The task: find one of 10 crystals that contain indium whose shear modulus is 44.99 GPa, within 0.80 GPa. We calculate candidates one by one with PBEsol in VASP.

The table below shows the volume per atom for each candidate, taken from earlier calculations.

| candidate | structure | volume per atom (Å³) |
|---|---|---|
| Na3Y2InS6 | C2/m | 21.7 |
| In4CdP4Se | R3m | 25.9 |
| Ga4In2Sb3As3 | P3m1 | 27.5 |
| GaInTeS | Pmn2_1 | 25.1 |
| Al2GaInSb4 | I-42m | 30.3 |
| In2BSb2As | I-4m2 | 26.4 |
| AlGaIn3P5 | Imm2 | 23.2 |
| Al2In2Sb3As | Cmm2 | 30.1 |
| TiInN2 | P4/mmm | 11.1 |
| In2Ni3Au | P6/mmm | 16.3 |

Earlier data on crystals that contain indium show a trend. Those with a larger volume per atom mostly have a lower shear modulus. We let this trend guide the search.

1. Candidate one is Na3Y2InS6. The calculation gives 30.04 GPa.
2. The value falls short. We choose In2Ni3Au, whose volume per atom of 16.3 Å³ is smaller. The calculation yields 45.39 GPa.

So this crystal is the one we want. The search ends.